Screening of crystals that contain tellurium for a given density

This search aims to identify, among 13 crystals that contain tellurium, one whose density equals 3.91 g/cm³ within 0.10 g/cm³. The density of each candidate is computed individually with PBE in VASP 6.6.1.

For all candidates, the mean atomic mass is available beforehand, as listed below.

\begin{tabular}{lr}
\hline
candidate & mean atomic mass (u) \\
\hline
MgZnTe2 (P3m1) & 86 \\
Zn2CdTe3 (Imm2) & 104 \\
ScAgTeS (P1) & 78 \\
CdHg3Te2SeS (Cm) & 135 \\
AgTe (NiAs type) & 118 \\
SnPb2Te2Se (Imm2) & 145 \\
RbInTe2 (I4/mcm) & 114 \\
Li2VTe2 (P-4m2) & 64 \\
Ge2SnTeS2 (P3m1) & 76 \\
ZnCdTeSe (Pmm2) & 96 \\
VTe2 (CdI2 type) & 102 \\
Cd2HgTe3 (Imm2) & 135 \\
La4Te3N2 (Pnnm) & 107 \\
\hline
\end{tabular}

The choice of the next candidate is guided by earlier results for crystals that contain tellurium, in which a higher mean atomic mass is mostly accompanied by a higher density. The search starts with VTe2, for which the calculation gives 6.14 g/cm³. To bring the result down, a candidate with a lower mean atomic mass is needed. The next calculation is for Li2VTe2, with a mean atomic mass of 64 u, and gives 3.98 g/cm³. With this result inside the tolerance, the search identifies this crystal as the one sought.